At which biaxial strain in the (001) plane does the volume per atom of PdPt3SiGe3 (Pm) come to 15.71 Å³, within 0.01 Å³? We answer this with calculations using PBEsol in VASP. Only the settings -1.5, -1, -0.5 and 0 % were available for the calculations.

At 0 %, the first calculation gives 15.78 Å³. The value so far is too high. Since stretching a crystal usually gives it more volume, the next setting should lie on the side that corrects this, so we try -1 %, which gives 15.65 Å³. Going by a straight line through the last two runs, the target lies at about -0.54 %. So the next run is at -0.5 %, the nearest possible setting, which gives 15.72 Å³. With this result inside the tolerance, we can stop the search.